The task: find the biaxial strain in the (001) plane at which Si2GeSnO8 (Cmmm) has a strain normal to the plane of 0.556 %, give or take 0.100 %. Each trial is a rigid-ion Morse calculation run in LAMMPS 22 Jul 2025. Only the settings -1.6, -0.8, +0.8 and +1.6 % are open to us, so we work with these.

As a starting point we take +0.8 %, which gives -0.563 %. With the result too low, we use a piece of physics: a crystal that is stretched in a plane usually gets thinner across it. That puts the next setting at -0.8 %, and the calculation gives 0.597 %. We are within the tolerance now, and the search stops. If we interpolate between the runs, the value 0.556 % itself lies at about -0.743 %.